At which pressure does the minimum direct gap of MgGa2SiO6 (P-6m2) come to 1.07 eV, within 0.01 eV? Calculations with PBEsol in VASP give the answer. Calculations are available only at the following settings: 0, 1.5, 3 and 4.5 GPa.

The search begins with a run at 0 GPa. The result is 0.86 eV.

The first run was made at an extreme setting, and the result was below the target. Only one side of the range is left to try. With 3 GPa the value is 1.01 eV.

From a linear estimate based on the last two runs, the target should lie at about 4.2 GPa. Running at 4.5 GPa, the closest available setting, gives 1.07 eV.

Since this is within the tolerance, the search is complete.

Here are all the runs from this section, in the order they were made.

| pressure (GPa) | minimum direct gap (eV) |
|---|---|
| 0 | 0.86 |
| 3 | 1.01 |
| 4.5 | 1.07 |